Problem: at which biaxial strain in the (0001) plane does the maximum zone-centre phonon frequency without LO shift of AlP (wurtzite) reach 425.33 cm⁻¹, within 1.00 cm⁻¹? We answer this with calculations using r2SCAN in VASP 6.6.1. Only the settings -1, 0, +1 and +2 % are available for the calculations.

Start with a run at −1 %. This gives 449.02 cm⁻¹. The first setting lies at the end of the range. Its value is too high. So the search continues on the one side that is left, with 0 %. This gives 439.43 cm⁻¹. The value moved toward the target without reaching it. So we go further, to +1 %. The result is 429.61 cm⁻¹. That step was in the right direction, but too short. The next run is at +2 %. It yields 424.70 cm⁻¹. The tolerance is met. The search took four runs.